We determine at what biaxial strain in the (11-20) plane the mean nearest-neighbour distance of AlInO3 (R3m) comes to 1.89 Å within a tolerance of 0.01 Å. The calculations are carried out with r2SCAN+rVV10 in VASP. Only the settings -3, -2, -1 and 0 % are admissible in the runs, which means that the search proceeds over these values alone.

The first run, at 0 %, gives 1.93 Å.
As the current result is too high and stretching a crystal usually moves its atoms apart, the search continues on the side this indicates, with -1 %. That run gives 1.92 Å.
Since the previous step was in the right direction but too short, we proceed to -2 %, where the result is 1.91 Å.
The change moved the value toward the target without reaching it. The next run is therefore made further on, at -3 %, and yields 1.89 Å.
The search thus ends at -3 %, where the value of 1.89 Å agrees with the target within the tolerance. It took four runs.